Search over pressure for a target minimum direct gap of Si2SnCO8 (C2)

For Si2SnCO8 (C2), the pressure is sought at which the minimum direct gap equals 2.916 eV to within 0.003 eV. The runs were made in Quantum ESPRESSO 7.5 with PBE. Only the settings 0, 2, 4 and 6 GPa are available for the runs.

A first run was made at 0 GPa, giving 2.909 eV. As the value from the first run, made at the edge of the available settings, was too low, only settings on one side are left to be considered. The run with 4 GPa gives 2.943 eV. The target lies between the results at 0 GPa and 4 GPa, so 2 GPa was tried next. It gave 2.916 eV. This agrees with the target of 2.916 eV within the tolerance. The search is therefore completed, after three runs.

The table below lists every run described above, in chronological order.

```
pressure (GPa),minimum direct gap (eV)
0,2.909
4,2.943
2,2.916
```